# The pressure at which SnPbO3 (cubic perovskite) attains a given volume per atom

Which pressure brings the volume per atom of SnPbO3 (cubic perovskite) to 12.75 Å³, within 0.03 Å³, was established by successive LDA calculations with CP2K. Only the settings 0, 2, 4 and 8 GPa can be examined, as the runs are restricted to these values.

Starting at 2 GPa, the calculation gives 12.88 Å³. It is known that pressure lowers the volume per atom. As the result so far was too high, the search continued with 8 GPa, yielding 12.47 Å³. A linear estimate based on the two most recent runs places the target near 3.9 GPa, so the next calculation is made at 4 GPa, the closest available setting. It yields 12.73 Å³. That result falls within the tolerance, which brought the search to an end.